## Adjusting the biaxial strain in the (001) plane until NiSi3P4 (I-42m) has the required mean nearest-neighbour distance

The question is which biaxial strain in the (001) plane gives NiSi3P4 (I-42m) a mean nearest-neighbour distance of 2.1617 Å, to within 0.0010 Å. I answered it with PBEsol calculations in Quantum ESPRESSO. Runs are only available at -4.5, -3, -1.5 and 0 %.

A first run at 0 % gives 2.1906 Å. So far the result is too high. Because stretching a crystal usually moves its atoms apart, the setting moves to -1.5 %, which gives 2.1798 Å. A linear estimate from the last two runs points to about -4.0 %, so I ran the nearest setting, -4.5 %: 2.1616 Å. This is within the tolerance, and the search is done.